# Target band gap of MoS2 (P6_3/mmc) reached through the biaxial strain in the (0001) plane

The biaxial strain in the (0001) plane at which the band gap of MoS2 (P6_3/mmc) reaches 1.36 eV, within 0.02 eV, is sought by calculations with HSE06@PBE in GPAW. Relaxation of the structures had been carried out beforehand with PBE+D3(BJ). No settings other than -3, -1.5, 0, +1.5 and +3 % were considered in the runs.

At 0 %, the first run yields 1.25 eV. With the value too low and only one run available, the direction is unknown. A second run is therefore made at -3 %, giving 1.35 eV. With this, the tolerance is satisfied. In total, two runs were made.